Finding the biaxial strain in the (0001) plane at which Ta6C2N (P312) reaches a given density

For Ta6C2N (P312), a density of 15.13 g/cm³ is wanted, with a tolerance of 0.02 g/cm³. The biaxial strain in the (0001) plane is changed from run to run, and the density is calculated each time with MACE-MPA-0 in MACE. Runs are restricted to a fixed set of settings, namely -1.5, -0.75, 0, +0.75 and +1.5 %.

To begin with, a calculation is made at 0 %. It gives 15.00 g/cm³. A value that is too low has been obtained. As stretching a crystal usually lowers its density, the next run is made at -0.75 %. This run yields 15.12 g/cm³. The required accuracy has been reached, and the search is finished with two runs.